**The elastic constant C12 across crystals that contain tungsten and a match to the target**

To find which of 12 crystals that contain tungsten has an elastic constant C12 within 5.0 GPa of 169.3 GPa, I calculated the candidates in turn with rVV10, using the unnamed plane-wave code. From earlier calculations, the mean nearest-neighbour distance of each candidate is already known:

| candidate | structure | mean nearest-neighbour distance (Å) |
|---|---|---|
| NbWMo2S8 | P-6m2 | 2.45 |
| NbWTe4 | P-6m2 | 2.80 |
| WMoTe4 | P-3m1 | 2.77 |
| W3MoS8 | P-6m2 | 2.44 |
| NbWSe4 | P-6m2 | 2.61 |
| W2MoO6 | P3m1 | 2.06 |
| NbW3Se8 | P-6m2 | 2.59 |
| TaWS4 | P-6m2 | 2.47 |
| ZrWTe2S2 | P-6m2 | 2.73 |
| WSe2 | P6_3/mmc | 2.57 |
| WMoTe2Se2 | P-6m2 | 2.67 |
| WO2 | P6_3/mmc | 2.07 |

Among crystals that contain tungsten, a larger mean nearest-neighbour distance has mostly gone with a lower elastic constant C12 in earlier results. I let that steer which candidate to try.

The first crystal I calculated was NbWSe4, which gave 43.4 GPa.

As the last result was too low, the search moved to a smaller mean nearest-neighbour distance and took W2MoO6 (2.06 Å), giving 167.2 GPa.

That makes this the crystal I was after, matching 169.3 GPa closely enough.